This experiment searches 13 films that contain magnesium for a surface energy of 1.91 J/m², allowing 0.06 J/m² either way. Each candidate is calculated separately with PET-OMat-S, using UPET 0.3.1.

The mean nearest-neighbour distance of each candidate is known from earlier calculations and is listed in the table below.

| candidate | crystal structure | film | mean nearest-neighbour distance (Å) |
|---|---|---|---|
| Mg2SiSnN4(100) | I-4 | 7.1 Å | 1.8628 |
| Mg2ZnAg(110) | Heusler | 7.0 Å | 2.8474 |
| MgZnCuO3(11-20) | P3m1 | 4.8 Å | 1.8890 |
| Mg2SnO4(010) | Pbam | 9.8 Å | 1.9914 |
| Mg2AsI(11-20) | P3m1 | 4.1 Å | 2.7487 |
| Mg3Hg2SeS4(11-20) | R3m | 8.2 Å | 2.4585 |
| MgO(11-20) | wurtzite | 9.9 Å | 1.9556 |
| MgNbPt2(110) | P4/mmm | 4.0 Å | 2.7350 |
| MgGaN(100) | P4/nmm | 6.3 Å | 1.9252 |
| MgGaInO4(11-20) | R3m | 8.4 Å | 1.9779 |
| MgSiN2(010) | Pna2_1 | 6.5 Å | 1.7811 |
| MgCd3Se2S2(010) | Cm | 8.4 Å | 2.5122 |
| Mg2Zn3CdO6(10-10) | P31m | 5.0 Å | 1.9440 |

The choice of candidates is guided by a trend seen in earlier results for films that contain magnesium: where the mean nearest-neighbour distance is larger, the surface energy is mostly lower.

1. We start with Mg2SnO4(010). Its surface energy comes out as 0.91 J/m².
2. Because the last result falls short of the target, MgSiN2(010) is taken next for its smaller mean nearest-neighbour distance of 1.7811 Å. Its result is 1.93 J/m².

The deviation is within the tolerance. The crystal sought has therefore been found after two runs.